Target for this search: a volume per atom of 11.636 Å³ for MnFe2Co (P2/m), within 0.030 Å³, set by choosing the biaxial strain in the (001) plane. The runs are done with PET-OMat-S in UPET. We can run the calculations at -2, -1, 0, +1 and +2 %, and at no other settings.

The first run, at -1 %, gives 11.183 Å³. The value so far is too low. Because stretching a crystal usually gives it more volume, the next run uses +1 %, which gives 11.476 Å³.

From the last two runs, a straight line puts the target at about +2.1 %. Closest to that is +2 %, with a result of 11.639 Å³. Being within the tolerance, this result concludes the search.